## Searching crystals that contain indium for a given effective electron mass

Our target is an effective electron mass of 0.192 mₑ, within 0.010 mₑ, among 12 crystals that contain indium. The effective electron mass is calculated one crystal at a time with PBEsol in VASP.

Here is the band gap for each candidate, taken from earlier calculations.

```
candidate,structure,band gap (eV)
InSbO4,P3_121,1.68
Al3InSb2As2,P-4m2,0.82
Al3In4As4P3,R3m,0.44
In2BN3,Cmc2_1,0.96
Al2In2SbAs3,Pmm2,0.40
Sc2Al2InN5,C2/m,1.70
Al2GaIn2N5,C2,1.44
InTlTeSe,Ima2,0.32
YInCO,P6_3mc,1.13
Y3In4N7,C2/m,1.19
Al3In2As5,C2,0.95
Y3AlInN5,Cm,1.22
```

We can use a trend from earlier results. For crystals that contain indium, the effective electron mass is mostly larger where the band gap is larger.

The first candidate, Sc2Al2InN5, comes out at 0.552 mₑ. The value is too high. Going to a smaller band gap, the next candidate is Al3InSb2As2 at 0.82 eV, giving 0.079 mₑ. A straight line through the last two results puts the target at a band gap of about 1.03 eV. Of those left, In2BN3 comes nearest (0.96 eV), and it gives 0.169 mₑ. The value is too low. Going to a larger band gap, the next candidate is YInCO at 1.13 eV, giving 0.267 mₑ. Let's close this search. Our rule and the runs so far tell us the right crystal should sit between 0.96 eV and 1.13 eV in band gap. There is no remaining candidate in that interval. Of everything we computed, In2BN3 came closest, with 0.169 mₑ.